For SnF2 (P4_12_12), the biaxial strain in the (001) plane is sought at which the volume per atom comes to 17.97 Å³, with a tolerance of 0.03 Å³. The runs are LAK calculations performed in VASP. Within the present scheme, calculations are possible exclusively at -1, 0, +1 and +2 %.

The search begins at -1 %, where the value is 17.76 Å³.
The current value is too low. It is known that stretching a crystal usually gives it more volume. The search therefore moves to 0 %, which yields 17.96 Å³.
With this result inside the tolerance, the search ends.